## Looking through crystals of space group Pmma for a given density

Of 11 crystals of space group Pmma, I want the one whose density is 5.08 g/cm³, within 0.20 g/cm³. Calculations with LDA in CP2K are done for one candidate at a time. The candidates and their known mean atomic masses are:

| candidate | mean atomic mass (u) |
|---|---|
| AlBN2 | 16 |
| GeSn | 96 |
| Ti2SiGe | 49 |
| MgAl | 26 |
| CoNiP2 | 45 |
| SiGe | 50 |
| CoNiAs2 | 67 |
| VMoS4 | 46 |
| ScBSb2 | 75 |
| AlBP2 | 25 |
| InAlN2 | 42 |

For crystals of space group Pmma, earlier results suggest that a higher mean atomic mass mostly goes with a higher density, and the choice of candidates follows this.

The first candidate is AlBN2, and its density comes out as 2.44 g/cm³. Too low, so I pick Ti2SiGe, whose mean atomic mass is higher at 49 u. Its result is 4.95 g/cm³. So this is the crystal that fits the target of 5.08 g/cm³. The search ends after two runs.